We seek the pressure at which In6Se7 (P2_1/m) attains a lattice parameter a of 9.32 Å to within 0.01 Å, determining it through PBEsol calculations in GPAW. It should be kept in mind that the available settings are limited to 0, 1, 2 and 3 GPa.

A calculation at 0 GPa provides the starting value of 9.38 Å.

The result so far was too high, and since pressure usually shortens the lattice parameters, the next run used 2 GPa, which gave 9.27 Å.

A linear estimate based on the two latest runs gives roughly 1.1 GPa, and the calculation at the closest available setting, 1 GPa, returns 9.33 Å.

Since this meets the target of 9.32 Å within the tolerance, the search ended here, having required three runs in all.